We look for the pressure that gives LiSb3O8 (P2_1/c) a volume per atom of 11.45 Å³, within 0.03 Å³. Each run is a PBEsol calculation in VASP 6.6.1. Runs were possible at a fixed set of settings only. These were 0, 3, 6 and 9 GPa.

The first run is at 6 GPa. It gives 11.01 Å³. It is known that pressure lowers the volume per atom. With the value too low, the search turns to 3 GPa. The result there is 11.21 Å³.

A linear estimate from the last two results points to about −0.6 GPa. We run the closest setting, 0 GPa, and get 11.44 Å³. The target is reached, and the search ends after three runs.